**Finding a suitable longitudinal speed of sound among crystals that contain oxygen**

This example shows how to search 9 crystals that contain oxygen for a longitudinal speed of sound of 7.413 km/s, to within 0.200 km/s, by calculating the longitudinal speed of sound of one candidate at a time with WC in GPAW.

Earlier calculations give the mean nearest-neighbour distance for every candidate, as shown here.

| candidate | mean nearest-neighbour distance (Å) |
|---|---|
| ZrSiO4 (F-43m) | 1.69 |
| KTaO3 (cubic perovskite) | 2.16 |
| TiSiO4 (F-43m) | 1.66 |
| SrGe2PbO6 (Fm-3m) | 2.07 |
| CdO (rock salt) | 2.34 |
| BaGe2PbO6 (Fm-3m) | 2.10 |
| MgTiO3 (cubic perovskite) | 2.06 |
| ZnO (rock salt) | 2.13 |
| BaO (rock salt) | 2.76 |

A helpful pattern from earlier results on crystals that contain oxygen is that a larger mean nearest-neighbour distance usually comes with a lower longitudinal speed of sound. We follow it when choosing. The first candidate is TiSiO4. Its longitudinal speed of sound comes out as 8.966 km/s. The result is above the target, so the next candidate should have a larger mean nearest-neighbour distance. We choose MgTiO3, with 2.06 Å, and get 9.361 km/s. For MgTiO3, the result moved away from the target, not towards it. The mean nearest-neighbour distance clearly does not tell the whole story, so the search goes on. We are above the target, so we go to CdO, whose mean nearest-neighbour distance is larger at 2.34 Å. This gives 5.081 km/s. Fitting a straight line to the last two results, we expect the target near a mean nearest-neighbour distance of 2.19 Å. We try KTaO3, the nearest remaining candidate at 2.16 Å, and get 7.304 km/s. This lies within the tolerance, so we have found our crystal after four runs.